Looking for a work function of 4.7 eV within 0.1 eV among 12 films that contain silicon, calculating one candidate at a time with r2SCAN in the unnamed plane-wave code.

The table below gives the mean nearest-neighbour distance of each candidate, taken from earlier calculations.

| candidate | crystal structure | film | mean nearest-neighbour distance (Å) |
|---|---|---|---|
| ThCoSi3(100) | I4mm | 12.4 Å | 2.402 |
| HfTiSi3Ge(100) | – | 9 Å, Ge at the surface | 2.554 |
| CoIrSiGe(001) | P2_1 | 9.4 Å | 2.338 |
| TiTaSi3Ge(110) | – | 8 Å, Ge at the surface | 2.507 |
| Zr3Si(100) | P4_2/n | 10.9 Å | 2.750 |
| Si3C(11-20) | R3m | 5.1 Å | 1.972 |
| Th3ZrSi2Ge2(010) | – | 12 Å, Zr at the surface | 2.801 |
| TiFe2Si(110) | Heusler | 9.9 Å | 2.402 |
| LaCu2Si2(100) | I4/mmm | 8.3 Å | 2.508 |
| RuSi(110) | CsCl type | 12.3 Å | 2.470 |
| ZrTiSi2Ge2(100) | C2 | 8.7 Å | 2.567 |
| CoAuSi2(100) | Pmn2_1 | 5.2 Å | 2.259 |

Earlier results for films that contain silicon show that those with a larger mean nearest-neighbour distance mostly have a smaller work function, which helps pick the next candidate.

We started with Zr3Si(100). Its work function comes out at 3.5 eV.

That falls short. Trying a smaller mean nearest-neighbour distance with CoAuSi2(100) (2.259 Å) gives 4.7 eV.

So this crystal is the one the search was after. Done after two runs.